Determination of the pressure at which SrLi2SiO4 (P3_121) attains a specified density

The question considered is which pressure brings the density of SrLi2SiO4 (P3_121) to 3.887 g/cm³, with a tolerance of 0.020 g/cm³. It is answered by PBEsol calculations in VASP 6.6.1. The search is restricted to the computed settings, namely 0, 5, 10 and 15 GPa.

Starting at 0 GPa, the value obtained is 3.569 g/cm³. As pressure raises the density, and the value obtained so far was too low, the search continued with 10 GPa. The result was 3.892 g/cm³. The search therefore ends, having required two runs in total. An interpolation between the runs places the exact value of 3.887 g/cm³ near 9.85 GPa.